A search was made among 9 crystals with the rock-salt structure for a linear thermal expansion coefficient at 300 K of 7.31 ×10⁻⁶/K, within 0.50 ×10⁻⁶/K, with each candidate calculated in turn using LDA in VASP.

Previously calculated values of the formation energy for the candidates were as follows.

\begin{tabular}{lr}
\hline
candidate & formation energy (eV/atom) \\
\hline
TaC & -0.661 \\
SnTe & -0.280 \\
BaS & -2.252 \\
TiN & -2.191 \\
SnSe & -0.437 \\
CaO & -3.391 \\
ScN & -2.325 \\
CaTe & -1.713 \\
PbSe & -0.530 \\
\hline
\end{tabular}

Earlier work on crystals with the rock-salt structure had shown a general tendency for a higher formation energy to accompany a larger linear thermal expansion coefficient at 300 K, and the search followed this tendency.

The first calculation, for SnSe, yielded 18.05 ×10⁻⁶/K. To lower the result, a candidate with a lower formation energy was selected, namely ScN (-2.325 eV/atom). It gave 7.12 ×10⁻⁶/K. The crystal that met the target was ScN, with 7.12 ×10⁻⁶/K, found after two runs.